Which of 15 crystals that contain arsenic has a band gap of 1.8 eV, within 0.1 eV? To find out, I calculated the band gap of the candidates one at a time with TASK in GPAW. The crystal structures had been relaxed beforehand with PBE. Below is the mean atomic mass of every candidate, which did not need to be calculated:

| candidate | structure | mean atomic mass (u) |
|---|---|---|
| SrIn2As2 | P6_3/mmc | 93 |
| AlGa2As3 | P3m1 | 65 |
| GaAlAs2 | R3m | 62 |
| BAs | zinc blende | 43 |
| Mg2AsCl | R3m | 40 |
| CaCdAsI | Pmm2 | 89 |
| InAs | wurtzite | 95 |
| Ga4As3P | P3m1 | 67 |
| CaZnAsI | Pmm2 | 77 |
| GaAs | zinc blende | 72 |
| Ga3SbAs2 | Cm | 80 |
| Al2GaAsP2 | P3m1 | 43 |
| InAs | zinc blende | 95 |
| AlAs | zinc blende | 51 |
| ZrCoAs | half-Heusler | 75 |

Among crystals that contain arsenic, a higher mean atomic mass has mostly gone together with a smaller band gap in earlier results, and this guided the search.

The search began with Ga4As3P, which gave 1.5 eV.

As the value was too low, I moved to GaAlAs2, whose mean atomic mass of 62 u is lower. It gave 1.7 eV.

This crystal is therefore the one sought, found after two runs.